At which biaxial strain in the (100) plane does the mean nearest-neighbour distance of GaInSe2 (I4/mcm) reach 2.653 Å, within 0.002 Å? Calculations with PBE in GPAW answer this. For this question the available settings are -4.5, -3, -1.5 and 0 %, and the answer must be drawn from among them.

The first run, at -1.5 %, gives 2.637 Å. The value so far is too low. Since stretching a crystal usually moves its atoms apart, the next setting lies on the side that corrects this, and it is 0 %. It gives 2.654 Å. This is close enough to the target, and no further run is needed.